The question here is at which strain along [11-20] under uniaxial stress the volume per atom of Rh (hcp) reaches 14.14 Å³, within 0.01 Å³. We answer it with PBE calculations in VASP 6.6.1. The available settings are 0, +0.8, +1.6 and +2.4 %, and no others can be run.

We start at +1.6 % and get 14.19 Å³.

The value so far is too high. Since stretching a crystal usually gives it more volume, the next setting to try is +0.8 %, and it gives 14.14 Å³. The target of 14.14 Å³ is met within the tolerance, and the search ends here.